Films that contain oxygen screened by ionisation energy

Calculations with PBEsol in VASP are used to find which of 11 films that contain oxygen has an ionisation energy of 7.06 eV. Candidates are taken one by one, and a deviation of up to 0.10 eV is accepted.

Known values of the mean nearest-neighbour distance, from earlier calculations, are listed for each candidate below.

```
candidate,crystal structure,film,mean nearest-neighbour distance (Å)
SnPbOF2(100),Pmmn,15.9 Å,2.24
Mg3Zn2O5(010),Immm,4.2 Å,2.11
TaNO(001),C2/m,6.4 Å,1.93
ZrHfO4(100),Pmmn,7.1 Å,2.01
AlIn2Cu3O6(100),C2/m,10.1 Å,1.88
HfCdAs2O8(100),I-4m2,3.4 Å,1.80
Bi2SeO2(101),I4/mmm,7.4 Å,2.31
GaAgO2(11-20),P3m1,6.3 Å,1.93
La2FeS2O2(010),C2/m,3.9 Å,2.12
Ca4SbPO(100),I4mm,4.5 Å,2.50
ScInO3(100),C2/m,5.7 Å,2.05
```

Among films that contain oxygen, a larger mean nearest-neighbour distance mostly goes with a lower ionisation energy, according to earlier results. The search uses this as a guide.

For a start, SnPbOF2(100) is taken. Its ionisation energy is 5.91 eV.

Too low. The search moves to a smaller mean nearest-neighbour distance and takes ScInO3(100) (2.05 Å). Its result is 6.15 eV.

Since the value is too low, TaNO(001) is chosen next for its smaller mean nearest-neighbour distance, 1.93 Å. It gives 6.06 eV.

The result for TaNO(001) moved away from the target, against the rule of thumb. So the mean nearest-neighbour distance is not all that counts. The search goes on. Since the value is too low, HfCdAs2O8(100) is chosen next for its smaller mean nearest-neighbour distance, 1.80 Å. It gives 6.99 eV.

This is the crystal the search was aiming for.